Screening crystals that contain palladium by Debye temperature

Which of 10 crystals that contain palladium has a Debye temperature of 130.9 K, within 8.0 K? We calculated the Debye temperature one candidate at a time with MACE-MPA-0 in MACE 0.3.16. The mean nearest-neighbour distance of every candidate is available from earlier calculations and is collected here.

| candidate | mean nearest-neighbour distance (Å) |
|---|---|
| Ni3Pd (P-6m2) | 2.50 |
| CoCuPd (P3m1) | 2.56 |
| Co2PdPt (Pmmm) | 2.66 |
| PdSe2 (Pa-3) | 2.50 |
| NiPd2PtSi4 (Pm) | 2.39 |
| AuPdSn8 (C222) | 2.84 |
| Co3PdSi2Ge2 (Pm) | 2.32 |
| NiPd3Pt2SiGe2 (Pm) | 2.43 |
| NiPdSi2 (Pmn2_1) | 2.36 |
| CoNi5Pd2Si8 (Pm) | 2.30 |

For crystals that contain palladium, earlier results show a lower Debye temperature mostly where the mean nearest-neighbour distance is larger, so this trend guides the search.

The first candidate is CoNi5Pd2Si8, whose Debye temperature comes out as 468.7 K.

Since the result is too high, we chose AuPdSn8, whose mean nearest-neighbour distance is larger at 2.84 Å, and obtained 126.1 K.

The result falls within the tolerance, so this is the crystal the search was looking for.